Calculations with PET-OMat-S in UPET are used to find the biaxial strain in the (001) plane at which the density of Ti2Al3Ru (I-4m2) is 4.95 g/cm³, within 0.01 g/cm³. Within the present scheme, calculations are possible exclusively at -1.2, 0, +1.2 and +2.4 %.

At 0 %, the first calculation yields 4.90 g/cm³. The current value is too low. It is known that stretching a crystal usually lowers its density. The search therefore moves to -1.2 %, which yields 4.95 g/cm³. This value meets the target of 4.95 g/cm³ within the tolerance, and no further run is needed.